**Biaxial strain in the (010) plane needed to reach a target volume per atom for MgCdF4 (Cmmm)**

Goal: find the biaxial strain in the (010) plane at which MgCdF4 (Cmmm) has a volume per atom of 13.5 Å³ within 0.1 Å³, using PET-OMAD-S calculations in UPET 0.3.1. At settings other than -3, -1.5, 0, +1.5 and +3 %, no runs can be done.

Starting at 0 % yields 13.1 Å³.

Next is +1.5 %, chosen because stretching a crystal usually gives it more volume and the value so far is too low. It gives 13.5 Å³.

The target of 13.5 Å³ is met within the tolerance, and the search is complete after two runs.